### Which of the crystals that contain gallium reaches the wanted minimum direct gap?

We search 16 crystals that contain gallium for one with a minimum direct gap of 3.51 eV, within 0.10 eV, and calculate the minimum direct gap with PBEsol in ABINIT 10.8.3 for one candidate at a time.

Earlier calculations provide the volume per atom of each candidate, listed below.

```
candidate     structure  volume per atom (Å³)
LuAl2GaO6            R3                  9.91
AlGa2Sb3           P3m1                 28.76
Ga2CdTe4            I-4                 31.45
Sc2GaInO6         P-3m1                 12.12
Ga3InO6              R3                 10.40
ScGaCu2O4         P-3m1                 11.72
Zn2GaIn3O8         R-3m                 12.11
GaAgTe2           I-42d                 30.01
ScAl3Ga2N6           Cm                 11.31
Ga2AsP             P3m1                 21.37
LuGaO3              R3c                 11.15
Al2GaInSbAs3       Amm2                 25.56
GaAlN2           Pmc2_1                 10.92
GaHO2              Pnnm                  7.71
AlGa3P4           I-42m                 20.25
LiGaO2         P4_12_12                 11.18
```

The search relies on earlier results for crystals that contain gallium, in which a larger volume per atom mostly comes with a smaller minimum direct gap.

The search begins with ScAl3Ga2N6. Its minimum direct gap is 3.13 eV. We are below the target and move to a smaller volume per atom: LuAl2GaO6, at 9.91 Å³, yields 4.03 eV. Too high. We therefore turn to LuGaO3, whose volume per atom is larger at 11.15 Å³, and obtain 3.57 eV. This crystal is the one the search looks for, so it ends here.